Sought here is a crystal among 16 crystals of space group Cmmm with a Young's modulus of 103.79 GPa, within 10.00 GPa. Values come from PBEsol in VASP, one candidate at a time.

Each candidate's volume per atom, known from earlier calculations, is shown in the table.

| candidate | volume per atom (Å³) |
|---|---|
| CoCu3 | 11.071 |
| NbW2MoSi8 | 13.600 |
| TiNbGe2 | 16.041 |
| TiNbMo2 | 15.835 |
| Ir3RuO8 | 10.527 |
| Hf4CN | 15.466 |
| AlW | 15.087 |
| Al3Ga | 16.381 |
| ZrGe2SnO8 | 10.974 |
| ScAlIn2N4 | 11.267 |
| ScTaO4 | 11.834 |
| Mg7ZnSe8 | 20.004 |
| Zr3HfN4 | 11.691 |
| HfSiSn2O8 | 11.071 |
| HfTa | 19.190 |
| ZnCdF4 | 13.450 |

For crystals of space group Cmmm, a larger volume per atom has mostly gone with a lower Young's modulus in earlier results. The choice is guided by that. With TiNbGe2 as the starting point, the result is 164.87 GPa. Since the result exceeds the target, HfTa follows, with a larger volume per atom of 19.190 Å³, and yields 102.61 GPa. This crystal is the one sought, matching 103.79 GPa. The search ends after two runs.